Using PBEsol in Quantum ESPRESSO 7.5, we seek the strain along [0001] under uniaxial stress for which the volume per atom of Al2In3P5 (R3m) comes to 23.59 Å³, allowing a tolerance of 0.02 Å³. Only the settings 0, +0.8, +1.6 and +2.4 % were available for the calculations, and any answer must be drawn from them.

At 0 %, the initial run gives 23.29 Å³. The value so far was too low. Because stretching a crystal usually gives it more volume, the next run used +1.6 %, which gave 23.49 Å³.

From the last two runs, a linear estimate puts the target at roughly +2.40 %. At +2.4 %, the closest setting available, the result is 23.60 Å³. The value is therefore acceptable, and the search concludes after three runs in total.